### Search over pressure for the target band gap of YAlO3 (cubic perovskite)

At which pressure does the band gap of YAlO3 (cubic perovskite) reach 4.82 eV, within 0.01 eV? We answer this with HSE06@PBE calculations in GPAW. All calculations use structures relaxed beforehand with PBEsol. We can run calculations only at 0, 5, 10, 15 and 20 GPa.

We start at 0 GPa and obtain 4.72 eV. Because the first run already sits at an extreme setting and its value is too low, the search can only move in one direction. The next run takes 10 GPa and yields 4.77 eV. A straight line through the last two runs reaches the target at about 20.0 GPa. The nearest available setting is 20 GPa, which gives 4.82 eV. The result matches the target of 4.82 eV within the tolerance, and the search stops after three runs.